This section finds the pressure that gives Ti2Ni (Fd-3m) a volume per atom of 14.63 Å³, within 0.03 Å³. All runs used PET-MAD-S 1.6 as implemented in UPET 0.3.1. Only 0, 1.5, 3, 4.5 and 6 GPa are available as settings for the runs.

The first run, at 0 GPa, gives 14.81 Å³. The current result is too high. Because pressure lowers the volume per atom, the search moved to 3 GPa, which gave 14.47 Å³. A straight line through the last two runs reaches the target at about 1.6 GPa. The nearest available setting is 1.5 GPa, which gives 14.64 Å³. The result is close enough to 14.63 Å³, so no further runs were needed.

The table summarizes the runs described above in chronological order.

| pressure (GPa) | volume per atom (Å³) |
|---|---|
| 0 | 14.81 |
| 3 | 14.47 |
| 1.5 | 14.64 |